Search for the strain along [001] under uniaxial stress that yields a target transverse strain in BaFe2As2 (I4/mmm)

The strain along [001] under uniaxial stress at which the transverse strain of BaFe2As2 (I4/mmm) reaches -0.232 %, within 0.050 %, is determined from PBEsol calculations performed with the unnamed plane-wave code. Calculations were restricted to -1.6, -0.8, +0.8 and +1.6 %.

An initial run at -0.8 % yields 0.239 %.

The current value was too high. Given that a crystal that is stretched in one direction usually shrinks across it, a run at +1.6 % was carried out, and -0.506 % was found.

A linear estimate from the last two runs places the target near +0.72 %, so the closest available setting, +0.8 %, is used next and yields -0.252 %.

The tolerance is therefore satisfied, and the search was completed after three runs.

The following table gives all runs described above, in the sequence in which they were carried out.

| strain (%) | transverse strain (%) |
|---|---|
| -0.8 | 0.239 |
| 1.6 | -0.506 |
| 0.8 | -0.252 |